An ionisation energy of 6.85 eV is wanted, within 0.10 eV. The candidates are 11 films that contain potassium. Each is calculated in turn, with PBE in CP2K 2026.2. Earlier calculations give the following values of band gap for the candidates.

```
candidate,crystal structure,film,band gap (eV)
K2PdCl6(111),Fm-3m,23.0 Å,1.190
K2PtBr6(111),Fm-3m,6.1 Å,1.576
KSn2AsBr2(11-20),P-6m2,6.3 Å,0.265
KAlClF3(100),–,"7 Å, Cl at the surface",5.119
KAg3Se2(110),C2/m,8.5 Å,1.864
RbKY2F8(11-20),–,"8 Å, Rb at the surface",6.455
Rb2KScH6(110),Fm-3m,6.5 Å,3.025
RbKGeF6(11-20),P3m1,5.9 Å,5.350
KCaCO3F(11-20),–,"8 Å, O at the surface",3.846
KAlMo2O8(10-10),P-3m1,9.7 Å,0.599
KTiS2(11-20),R-3m,3.7 Å,0.415
```

For films that contain potassium, earlier results indicate that band gap and ionisation energy mostly rise together. The candidates are chosen with this in mind.

First, RbKY2F8(11-20) is calculated. The result is 7.57 eV.

The value is too high. The next candidate, RbKGeF6(11-20), has a smaller band gap (5.350 eV). For it, 7.42 eV is obtained.

The last two results are joined by a straight line. It meets the target near a band gap of 1.151 eV. So K2PdCl6(111) is taken, at 1.190 eV, and gives 6.85 eV.

With this crystal, the search is complete after three runs.